This section determines, by calculation with PBEsol in Quantum ESPRESSO 7.5, the thickness of a film with (10-10) faces that gives BaCa2F6 (P-3m1) an ionisation energy of 6.96 eV to within 0.06 eV. At settings other than 3.5, 7, 10.5 and 14 Å, no runs could be done.

At 7 Å, the first calculation yields 7.29 eV. As the value is too high and its dependence on the setting is not yet known, a second calculation is performed at 3.5 Å. It yields 7.90 eV. The change moved the result away from the target, so the setting is taken to the other side, to 10.5 Å. This gives 6.93 eV. With this value the tolerance is met, and the search is complete.